Search over biaxial strain in the (001) plane for a wanted strain normal to the plane of CaBHO3 (P2_1/c)

Which biaxial strain in the (001) plane gives CaBHO3 (P2_1/c) a strain normal to the plane of −2.406 % within 0.200 %? Runs with PBE in CP2K 2026.2 answer this. Of all settings, only -2, -1, +1 and +2 % can be used for runs.

Run 1 at +1 %: −1.197 %. The value so far is too high. Since a crystal that is stretched in a plane usually gets thinner across it, the next setting is +2 %, which gives −2.351 %. The search is complete after two runs, as this result lies within tolerance.